Finding the share of In replaced by Sb that gives In (I4/mmm) a desired bulk modulus

Calculations with PBE in the unnamed code are used to determine the share of In replaced by Sb at which In (I4/mmm) reaches a bulk modulus of 56 GPa, allowing a deviation of 1 GPa. Calculations are available only at 37.5, 50, 87.5 and 100 %, so the answer can be given only in terms of these settings.

The first run, at 37.5 %, gives 41 GPa.

With the first run at one end of the range producing a value that was too low, only settings lying on one side were left to examine. Of these, 50 % came next, and the result was 45 GPa.

The last two runs, joined by a straight line, suggest that the target lies at about 84 %. The next run therefore uses 87.5 %, the nearest setting available, and gives 56 GPa.

This lies within the tolerance of the target, and the search therefore ends here.

The runs described above are collected in the table below, in the order in which they were carried out.

| share replaced (%) | bulk modulus (GPa) |
|---|---|
| 37.5 | 41 |
| 50 | 45 |
| 87.5 | 56 |